## Finding the biaxial strain in the (100) plane at which Sc2AlInN4 (I-4m2) reaches a wanted maximum zone-centre phonon frequency without LO shift

At which biaxial strain in the (100) plane does the maximum zone-centre phonon frequency without LO shift of Sc2AlInN4 (I-4m2) reach 577.46 cm⁻¹, within 2.00 cm⁻¹? We answer this with PBEsol calculations in Quantum ESPRESSO 7.5. Runs can be performed at -0.8, 0, +0.8 and +1.6 %, but not at any intermediate setting.

We start at 0 %, which gives 604.55 cm⁻¹. That is above the target. A second run, at +0.8 %, gives 584.70 cm⁻¹ and shows the direction.

The last step went the right way but not far enough, so we go on to +1.6 %, which gives 578.06 cm⁻¹. This matches the target of 577.46 cm⁻¹ within the tolerance, so the search ends.